## Finding the strain along [100] under uniaxial stress that gives Mo2TeS3 (Imm2) a chosen minimum direct gap

This section searches for the strain along [100] under uniaxial stress that brings the minimum direct gap of Mo2TeS3 (Imm2) to 0.642 eV, to within 0.008 eV, using LDA calculations in SIESTA 5.4.2. The calculations start from structures that had been relaxed beforehand with PBE+D3(BJ). Calculations can be run only at the settings -1.6, -0.8, 0, +0.8 and +1.6 %, so the answer has to be taken from among these values.

Starting at 0 %, the calculation gives 0.683 eV. This is too high. With only one run, the direction is not yet known, so a second run is made at +0.8 %. It gives 0.641 eV. This is within the tolerance of the target, so the search ends after two runs. Between the runs, the value would equal 0.642 eV at roughly +0.781 %.